### The density of YAlO3 (R-3c) as a function of the biaxial strain in the (0001) plane

The question here is at which biaxial strain in the (0001) plane the density of YAlO3 (R-3c) comes to 5.208 g/cm³, to within 0.006 g/cm³. Calculations with PW91 in Quantum ESPRESSO 7.5 are used to find it. We are restricted here to a fixed set of settings, namely 0, +0.5, +1 and +1.5 %.

At +1 %, the first calculation yields 5.172 g/cm³.

The result is too low. Physics helps with the next choice here: stretching a crystal usually lowers its density. Following this, we move to 0 %, which gives 5.251 g/cm³.

If we draw a straight line through the last two results, it meets the target near +0.54 %. We therefore run at +0.5 %, the closest available setting, and obtain 5.211 g/cm³.

This meets the target: at +0.5 % the value is 5.211 g/cm³, against the target of 5.208 g/cm³. The search took three runs.